The question here is which of 12 crystals of the NiAs type has a maximum zone-centre phonon frequency without LO shift of 262 cm⁻¹, to within 20 cm⁻¹. I calculated the maximum zone-centre phonon frequency without LO shift of the candidates one after another with PET-OMat-S, using UPET 0.3.1.

From earlier calculations, I compiled the bulk modulus of all candidates, as listed below.

| candidate | bulk modulus (GPa) |
|---|---|
| CoRh | 132.73 |
| AuSn | 66.83 |
| CoCu | 170.33 |
| CoBi | 87.97 |
| GaAs | 73.90 |
| PtAs | 140.37 |
| PtBi | 107.08 |
| ScTe | 64.56 |
| NbCu | 145.92 |
| InAs | 55.04 |
| WN | 382.48 |
| MoN | 323.84 |

Within crystals of the NiAs type, earlier calculations show that the maximum zone-centre phonon frequency without LO shift mostly rises together with the bulk modulus, such that a higher bulk modulus means a higher maximum zone-centre phonon frequency without LO shift. The search followed this trend. The first candidate was GaAs, for which I obtained a maximum zone-centre phonon frequency without LO shift of 155 cm⁻¹. Since the result is below the target, the next candidate was NbCu, with a higher bulk modulus of 145.92 GPa. This gave 333 cm⁻¹. Drawing a straight line through the two most recent points, I expect the target at a bulk modulus of roughly 117.19 GPa. I therefore calculated PtBi, whose bulk modulus of 107.08 GPa is the closest left, and obtained 155 cm⁻¹. A straight line through the last two results puts the target at a bulk modulus of about 130.43 GPa. Of the remaining candidates, CoRh comes closest, at 132.73 GPa, and it gave 248 cm⁻¹. This matches the target of 262 cm⁻¹ within the tolerance, so the search ended here after four runs.